**Screening point defects in crystals that contain titanium by change in volume per atom**

Among 11 point defects in crystals that contain titanium, we look for one with a change in volume per atom of 1.00 % within 0.20 %, calculating the change in volume per atom with PBE+D3(BJ) in VASP for one candidate at a time. The following table shows the distance to the site's neighbours of each candidate, taken from earlier calculations.

\begin{tabular}{lrrr}
\hline
candidate & crystal structure & defect & mean distance to neighbours (Å) \\
\hline
TiSeS & P3m1 & Bi-doped, cell of 36 atoms & 2.9681 \\
TiWTe2S2 & P-6m2 & Sb-doped, cell of 24 atoms & 2.8683 \\
TiSe2 & CdI2 type & 12.5\% P & 2.4301 \\
ZrTiS4 & P-3m1 & 25\% As, +1\% biaxial strain in the (0001) plane & 2.6335 \\
TiSnS4 & P-3m1 & Br-doped, −1.2\% biaxial strain in the (0001) plane, cell of 24 atoms & 2.6677 \\
Hf2TiS6 & C2/m & V-doped, cell of 36 atoms & 2.4007 \\
TiPb2S6 & P-3m1 & Ga-doped, cell of 36 atoms & 2.4856 \\
TiMoSe2S2 & P-6m2 & Sc-doped, cell of 24 atoms & 2.5143 \\
Hf4TiSe10 & C2/m & 25\% Bi & 2.8921 \\
TiMoSe4 & P-6m2 & I-doped, cell of 24 atoms & 2.7331 \\
Ti2CO2 & I-4m2 & P-doped, cell of 25 atoms & 2.5017 \\
\hline
\end{tabular}

The choice follows a trend from earlier results for point defects in crystals that contain titanium: where the distance to the site's neighbours is larger, the change in volume per atom is mostly larger as well. The search starts at ZrTiS4 with 25% As, whose change in volume per atom is -0.23 %. This is too low, so we turn to a crystal with a larger distance to the site's neighbours: I-doped TiMoSe4, with 2.7331 Å, which gives 1.11 %. The value lies within the tolerance, so this is the crystal in question and no further candidates need checking.